Using CP2K with PBE, we look for the thickness of a hydrogen-capped film with (110) faces at which the minimum direct gap of SiGe (zinc blende) comes to 0.999 eV, to within 0.040 eV. Runs are possible only at 4, 7.9, 11.9 and 15.8 Å.

At 15.8 Å, the first run gives 0.899 eV.

Starting from an extreme setting gave a value that was too low. That leaves settings on one side only, and 7.9 Å comes next, with a result of 1.253 eV.

The target lies between the results at 7.9 Å and 15.8 Å, so 11.9 Å is next. It gives 1.005 eV.

This falls within the tolerance, so the search for 0.999 eV ends with three runs.